## Search among crystals that contain cadmium for a prescribed minimum direct gap

Among 11 crystals that contain cadmium, a crystal with a minimum direct gap of 1.5 eV, within 0.1 eV, was sought. The minimum direct gap was calculated for one candidate at a time with PBE0@PBE in GPAW 26.7.0. The calculations used crystal structures that had been relaxed with r2SCAN.

Known values of the mean atomic mass for the candidates are as follows.

| candidate | mean atomic mass (u) |
|---|---|
| CdMoSiO6 (P312) | 36.94 |
| Cd2TeSe (P3m1) | 107.85 |
| Al2CdS4 (I-4) | 42.09 |
| ZnCd2WN4 (Pc) | 66.26 |
| CaCd2C3N6 (C2/m) | 32.08 |
| Zn4CdSe4S (Imm2) | 72.19 |
| K4CdSb2 (R-3m) | 73.19 |
| CdZnS2 (P-4m2) | 60.48 |
| CsCdBr3 (P6_3/mmc) | 97.01 |
| Cd5PbS6 (Cm) | 80.13 |
| CdPbSeS (Pmm2) | 107.66 |

Earlier results for crystals that contain cadmium show that those with a higher mean atomic mass mostly have a smaller minimum direct gap. This trend guided the choice of candidates. The first candidate is K4CdSb2, with a minimum direct gap of 2.0 eV. Too high. Moving to a higher mean atomic mass, the next candidate is Cd5PbS6 (80.13 u), which yields 3.2 eV. Cd5PbS6 moved the result away from the target. The mean atomic mass thus does not fully govern the outcome, and the search was continued. To lower the result, a candidate with a higher mean atomic mass was selected: Cd2TeSe, with 107.85 u. It gives 1.5 eV. This crystal meets the criterion, and the search stops here.